## Going through crystals of space group P-6m2 that contain selenium to match a formation energy

Let's search 10 crystals of space group P-6m2 that contain selenium for one whose formation energy comes to -0.1162 eV/atom, within 0.0200 eV/atom, calculating one candidate at a time with PBE+D3(BJ) in VASP.

From earlier calculations we already know the volume per atom of each candidate:

| candidate | volume per atom (Å³) |
|---|---|
| VBiSe4 | 22.984 |
| YPTe2Se2 | 26.153 |
| Ga2SeS | 22.846 |
| HgPbSe2 | 33.770 |
| NbSbTe2Se2 | 24.319 |
| Al4Se3S | 23.698 |
| VBiSe2O2 | 16.509 |
| HfW3Se4S4 | 19.495 |
| ZrSeS | 22.903 |
| MgPbSe2 | 32.664 |

Here is what guides the choice: among crystals of space group P-6m2 that contain selenium, a larger volume per atom mostly goes with a higher formation energy, going by earlier results.

We start with Al4Se3S, whose formation energy comes out as -0.7129 eV/atom.

This undershoots. The search turns to MgPbSe2, whose volume per atom is larger at 32.664 Å³. The result is -0.6007 eV/atom.

The result lies below the target. The next candidate therefore has a larger volume per atom, namely HgPbSe2 at 33.770 Å³, and gives -0.1097 eV/atom.

This is the crystal that meets -0.1162 eV/atom, and we stop.